For AlN (wurtzite), the aim is a mean nearest-neighbour distance of 2.06 Å, within 0.01 Å. The question is what share of Al replaced by Sc gets there, and PBE calculations in Quantum ESPRESSO 7.5 answer it. Runs are possible at 0, 16.7, 50, 83.3 and 100 %, and at no other settings.

Starting at 100 %, the calculation gives 2.15 Å. With the first run at a limit of the range and its value too high, the remaining candidates all lie on one side. Trying 83.3 % next gives 2.06 Å. Close enough: the search is complete.